Calculations with PBE in GPAW were run on one candidate at a time to find which of 9 crystals of space group Cmmm had a maximum atomic spin moment of 0.51 μB, within 0.10 μB. The crystal structures had been relaxed with PBEsol before these calculations.

Values of density of states near the Fermi level for each candidate, taken from earlier calculations, were as follows.

```
candidate	DOS within 0.2 eV of the Fermi level (states/eV per atom)
CeLuMgGe2	1.3
TiVO4	0.5
MnAg3	0.5
TaCrTe4	0.6
FeWMoB2	0.5
Ni3Pd	1.6
Co2NiCu	1.1
MnCu3	0.5
MnAu3	0.4
```

The choice was guided by earlier results for crystals of space group Cmmm: in most of them, a higher density of states near the Fermi level came with a smaller maximum atomic spin moment.

1. The search began with MnAu3, whose maximum atomic spin moment came out as 3.83 μB.
2. Being too high, the value called for a crystal with a higher density of states near the Fermi level. CeLuMgGe2, at 1.3 states/eV per atom, was chosen and gave 0.47 μB.

This crystal met the tolerance, and the search ended with it. In total, two runs were made.